For SiC (P6_3mc), the strain along [11-20] under uniaxial stress is sought at which the volume per atom equals 10.137 Å³ to within 0.020 Å³. The calculations use PET-MAD-S 1.6 in UPET. Runs can be carried out at the following settings only: -3, -1.5, 0, +1.5 and +3 %.

A first run is made at 0 %. It gives 10.352 Å³. The value obtained is too high. Physically, stretching a crystal usually gives it more volume. The search accordingly proceeds to -1.5 %, with a result of 10.244 Å³. From a straight line through the last two points, about -3.0 % is expected to meet the target. The nearest setting is -3 %, and it gives 10.133 Å³. The target is 10.137 Å³, and this result falls within the tolerance. The search ends after three runs.

All runs described above are listed below in the order in which they were made.

| strain (%) | volume per atom (Å³) |
|---|---|
| 0 | 10.352 |
| -1.5 | 10.244 |
| -3 | 10.133 |